We have 12 crystals of three elements and want one whose density is 7.843 g/cm³, plus or minus 0.200 g/cm³. One candidate at a time, we calculate it with PET-MAD-S 1.6 in UPET. Here's the mean atomic mass of each candidate, known before we start.

```
candidate          mean atomic mass (u)
HfSi2O6 (C222)                       37
TaCu3S4 (P-43m)                      62
KCdSb (P4/nmm)                       91
In4SbAs3 (Amm2)                     101
ZrWO5 (I4mm)                         51
TaNbO5 (P2_1/m)                      51
Al2GaN3 (P3m1)                       28
LiSbTe2 (R3m)                        96
ZnSiP2 (Ama2)                        39
GaIn6P7 (R3m)                        70
Al7As5P2 (R3m)                       45
LaIr2Si2 (P4/nmm)                   116
```

For crystals of three elements, the mean atomic mass and the density have mostly risen together in earlier results: a higher mean atomic mass, a higher density. That tells us where to look next. So we try Al2GaN3 first, and the density is 4.271 g/cm³. Since that's too low, we look for a higher mean atomic mass. For GaIn6P7 the mean atomic mass is 70 u, and the result is 4.640 g/cm³. We're under the target, so the next candidate should have a higher mean atomic mass. LaIr2Si2 has 116 u, and it comes out at 10.910 g/cm³. A linear estimate from the last two results points to a mean atomic mass of roughly 93 u. So we take KCdSb, whose mean atomic mass is 91 u, and get 4.729 g/cm³. A straight line through the last two results puts the target at a mean atomic mass of about 104 u. Of the crystals left, In4SbAs3 comes nearest with 101 u, and it gives 5.579 g/cm³. We've now done five runs, and it's worth stepping back. The pattern in the results, together with the search rule, points to a mean atomic mass between 101 u and 116 u. When we check the candidates we haven't run yet, none of them has a value there. So we stop here without a match, and the closest result remains 5.579 g/cm³ for In4SbAs3.